# Adjusting biaxial strain in the (111) plane to reach a target maximum zone-centre phonon frequency without LO shift in LaTe (rock salt)

This search finds the biaxial strain in the (111) plane that brings the maximum zone-centre phonon frequency without LO shift of LaTe (rock salt) to 156.5 cm⁻¹, with a tolerance of 0.5 cm⁻¹. All runs were done with PBEsol in VASP. Keep in mind that the calculations are available at -4.5, -3, -1.5 and 0 % and at no other settings.

We start at -3 %. This gives 163.8 cm⁻¹. That is too high, and a single run does not tell us which way to move. A second run at -1.5 % gives 160.2 cm⁻¹.

Drawing a straight line through the last two results, the target falls at about 0.0 %. The nearest setting we can use is 0 %. It gives 156.4 cm⁻¹. This is acceptably close to the target of 156.5 cm⁻¹, so the search is complete.